The task was to find the biaxial strain in the (10-10) plane that brought the minimum direct gap of MnSe (NiAs type) to 1.116 eV, within 0.004 eV. Calculations were done with rSCAN in GPAW. Structural relaxation had been done separately, with PBEsol. Runs were possible only at 0, +0.5, +1 and +1.5 %.

We started at 0 %, which gave 1.031 eV.

With the first run at one end of the range and its value too low, the remaining settings all lay on one side. We ran +1 % next and obtained 1.086 eV.

From a straight line through the last two points, the target lay at about +1.55 %. The run at +1.5 %, the nearest setting, gave 1.114 eV.

That result lay close enough to the target of 1.116 eV, so no further runs were made.